This search asks which pressure gives RbHgBr3 (cubic perovskite) a volume per atom of 33.5 Å³, to within 0.2 Å³. Each step is a MACE-MPA-0 calculation in MACE 0.3.16. We can compute the crystal only at 0, 1, 2, 3 and 4 GPa.

The search opens at 0 GPa with a result of 36.4 Å³. The current value is too high. It is known that pressure lowers the volume per atom, so the search shifts to 2 GPa and finds 33.9 Å³.

Still short of the target, we push on to 4 GPa, which returns 32.1 Å³. The target lies between the results at 2 GPa and 4 GPa, so we try 3 GPa in between. It gives 32.9 Å³. Between 2 GPa and 3 GPa, which are adjacent settings, the result passes through 33.5 Å³ somewhere, but neither setting lands close enough. 2 GPa gets nearest, at 33.9 Å³. A straight-line estimate places the crossing at about 2.4 GPa.